Goal: find the pressure at which the mean nearest-neighbour distance of SiC (R3m) reaches 1.867 Å, within 0.001 Å. We run EDIP calculations in LAMMPS 22 Jul 2025. The setup allows runs at 0, 2, 4, 6 and 8 GPa and at no other settings.

Starting point 0 GPa. Result: 1.889 Å. The current value is too high. Because pressure usually brings the atoms closer together, the search continues with 4 GPa and gets 1.878 Å. Drawing a straight line through the last two points puts the target near 8.0 GPa. At 8 GPa, the nearest option, we obtain 1.867 Å. That is within the tolerance. The search takes three runs in total.